Finding, among crystals that contain carbon, a crystal that meets a required transverse speed of sound

This section follows a search among 11 crystals that contain carbon for a transverse speed of sound of 5.3 km/s, within 0.1 km/s, in which the candidates are calculated one at a time with PET-OMat-S in UPET. The candidates are listed below together with their mean atomic mass, which is known already.

```
candidate	mean atomic mass (u)
NbW3CN3 (P3m1)	87.3
NbInCS (R3m)	62.9
Zr2VCN2 (P-3m1)	45.6
ZrHf3CN (Amm2)	108.8
Hf5CN4 (R-3m)	96.0
Sc4CN3 (Pm-3m)	29.2
TiNbC2 (P4/mmm)	41.2
Ta3Nb2WC6 (P-62m)	82.0
NbSi3C4 (P3m1)	28.2
TiNbCN (I4_1md)	41.7
TiNbAsC (R3m)	56.9
```

Earlier results for crystals that contain carbon show that those with a higher mean atomic mass mostly have a lower transverse speed of sound. This guides the choice among the candidates.

For the first candidate, NbW3CN3, the transverse speed of sound is found to be 3.5 km/s.

This is too low, so a crystal with a lower mean atomic mass comes next: TiNbC2, whose mean atomic mass is 41.2 u. It gives 5.2 km/s.

This is the crystal that was sought, and the search ends here.